Dependence of the lattice parameter c of BaSrSeO (P4/mmm) on pressure

The pressure at which BaSrSeO (P4/mmm) attains a lattice parameter c of 6.2329 Å, within 0.0100 Å, is sought through calculations with PBE in ABINIT 10.8.3. Values exist only at 0, 2, 4 and 6 GPa, with no intermediate settings.

At 0 GPa the result is 6.3386 Å. With the current value too high, the search moves to 4 GPa, because pressure usually shortens the lattice parameters. This setting gives 6.1558 Å. A linear estimate places the target at about 2.3 GPa. The run at the nearest setting, 2 GPa, yields 6.2366 Å. The result matches the target of 6.2329 Å within the tolerance, so the search ends after three runs.